Among 15 crystals that contain lithium, one with a transverse speed of sound of 2.42 km/s, within 0.10 km/s, is sought. Candidates are calculated one at a time with MACE-MPA-0 in MACE 0.3.16.

Each candidate comes with a known mean atomic mass, listed below.

\begin{tabular}{lrr}
\hline
candidate & structure & mean atomic mass (u) \\
\hline
Li10PNCl4 & Pm & 16 \\
Ba2LiReO6 & Fm-3m & 56 \\
CaLi6Cl8 & Fm-3m & 24 \\
NaLiNbSbS6 & R3 & 44 \\
RbLiTaNbO6 & R3m & 46 \\
CaLi2SiO4 & P3\_121 & 18 \\
Li3AlGa2O6 & P31m & 24 \\
Li2NbSbO6 & R-3 & 32 \\
Li2ZnSi2O6 & P2 & 21 \\
LiInSn & half-Heusler & 80 \\
Li2YScS4 & C2/m & 34 \\
Li8TiSnO8 & Amm2 & 19 \\
NaLiAl2S4 & C222\_1 & 27 \\
LiInTe2 & P3m1 & 94 \\
Li2IBr & P4/mmm & 55 \\
\hline
\end{tabular}

Earlier results for crystals that contain lithium show that those with a higher mean atomic mass mostly have lower values of transverse speed of sound. This guides the choice. For CaLi6Cl8, the first candidate, the transverse speed of sound is 2.92 km/s. This is above the target. A candidate with a higher mean atomic mass should help, and Li2NbSbO6 has one, at 32 u. Its result is 4.32 km/s. The step to Li2NbSbO6 went away from the target despite the rule of thumb. Since the mean atomic mass is not all that counts, the search goes on. Being too high, this points towards a higher mean atomic mass. The candidate LiInSn, with a mean atomic mass of 80 u, gives 1.33 km/s. The last two results, joined by a straight line, suggest a mean atomic mass of about 63 u. Among the rest, Ba2LiReO6 (56 u) is nearest. It gives 2.35 km/s. This crystal is the one looked for, found after four runs.